## Selecting crystals of space group Cm by band gap

This entry searches 13 crystals of space group Cm for a band gap of 1.50 eV within 0.09 eV. Each candidate is calculated in turn with PBE in GPAW. Before these calculations, all structures had been relaxed with PBEsol.

The candidates and their mean atomic masses, known in advance:

| candidate | mean atomic mass (u) |
|---|---|
| HfSnPb4Sb2O13 | 75.1 |
| GaInAs2 | 83.6 |
| Si5Ge7 | 54.1 |
| ZrTi3O8 | 30.2 |
| Sc3AlIn2N6 | 39.6 |
| Cd6SeS5 | 76.1 |
| Cd6Te2SeS3 | 92.1 |
| GaSbAs2 | 85.3 |
| HfSnSe2S2 | 86.5 |
| AlIn3As4 | 83.9 |
| Ge2TeS | 76.2 |
| Rb3TaNb2O9 | 51.1 |
| In6AsP5 | 76.6 |

The candidates are crystals of space group Cm. Earlier results for crystals of space group Cm indicate that a higher mean atomic mass mostly comes with a smaller band gap, and this guides which candidate is tried. The first candidate is In6AsP5, with a band gap of 0.50 eV. This is too low, so a crystal with a lower mean atomic mass is next: Rb3TaNb2O9, with 51.1 u. It gives 2.35 eV. The next candidate, HfSnPb4Sb2O13, has a higher mean atomic mass of 75.1 u and gives 1.45 eV. With 1.45 eV, HfSnPb4Sb2O13 meets the target of 1.50 eV.